At which share of Se replaced by S does the effective electron mass of Se (P3_221) reach 1.28 mₑ, within 0.06 mₑ? rev-vdW-DF2 calculations in VASP 6.6.1 answer this. The geometries used here were relaxed with PBE+D3(BJ) in an earlier step. Only the settings 0, 33.3, 44.4 and 100 % can be computed.

Run one, at 33.3 %: 0.19 mₑ. Below the target, and with one run the way to go is unclear. The run at 0 % gives 0.09 mₑ. The last step went the wrong way. The next run, on the other side at 44.4 %, gives 0.22 mₑ. The last step went the right way but not far enough. The next run, further on at 100 %, gives 1.28 mₑ. This is within the tolerance, so the search ends.

The table gives every run from this text, in order of execution.

```
share replaced (%),electron mass (mₑ)
33.3,0.19
0,0.09
44.4,0.22
100,1.28
```